Goal: find, among 13 zirconium-doped crystals that contain oxygen, a crystal with a change in volume per atom of 2.64 %, within 0.20 %. We run MACE-MPA-0 in MACE on one candidate at a time. Let's start from what we have: the distance to the site's neighbours of every candidate, known from earlier calculations.

| candidate | crystal structure | defect | mean distance to neighbours (Å) |
|---|---|---|---|
| LaY2ScO6 | R3 | Zr-doped, cell of 30 atoms | 2.15 |
| Li2TiSiO5 | P4/nmm | Zr-doped, cell of 36 atoms | 1.94 |
| HfTiPb2O6 | Amm2 | Zr-doped, cell of 40 atoms | 2.12 |
| Hf2SiGeO8 | I-4 | Zr-doped, cell of 24 atoms | 2.24 |
| ScAlGa2O6 | R3 | Zr-doped, cell of 40 atoms | 2.13 |
| GaIn3O6 | R3 | Zr-doped, cell of 40 atoms | 2.15 |
| Ba2SrTi3O9 | Cm | Zr-doped, cell of 30 atoms | 2.06 |
| LaTiO3 | Pnma | Zr-doped, cell of 40 atoms | 2.12 |
| TiO2 | Pbca | Zr-doped, cell of 48 atoms | 2.10 |
| AlGaO3 | R32 | Zr-doped, cell of 40 atoms | 2.11 |
| ZnO | wurtzite | Zr-doped, cell of 36 atoms | 2.01 |
| Lu2NbVO8 | I-4 | Zr-doped, cell of 24 atoms | 2.26 |
| BaSrTi2O6 | P4mm | Zr-doped, cell of 30 atoms | 2.10 |

For zirconium-doped crystals that contain oxygen, a larger distance to the site's neighbours has mostly gone with a smaller change in volume per atom in earlier results, so that's a useful guide here.

First up is Zr-doped LaTiO3: 1.86 %. Since the result is below the target, we pick Zr-doped Ba2SrTi3O9 with its smaller distance to the site's neighbours of 2.06 Å. That gives 2.42 %. From a straight line through the last two results, the target sits at about 2.04 Å in distance to the site's neighbours. Nearest of the remaining candidates is Zr-doped ZnO (2.01 Å), which gives 2.55 %. Zr-doped ZnO comes out at 2.55 %, within range of 2.64 %. We're done after three runs.